The biaxial strain in the (110) plane at which the mean nearest-neighbour distance of ZnSe (zinc blende) reaches 2.455 Å, within 0.001 Å, is determined from LDA calculations performed with SIESTA 5.4.2. The search was confined to the discrete settings 0, +1, +2 and +3 %.

A value of 2.435 Å results from the initial calculation at 0 %. The current value was too low. Given that stretching a crystal usually moves its atoms apart, a run at +1 % was carried out, and 2.442 Å was found. A straight line through the last two runs reaches the target at about +2.9 %. The nearest available setting, +3 %, gives 2.455 Å. With this value, the target of 2.455 Å is reached within the tolerance after three runs, and the search was stopped.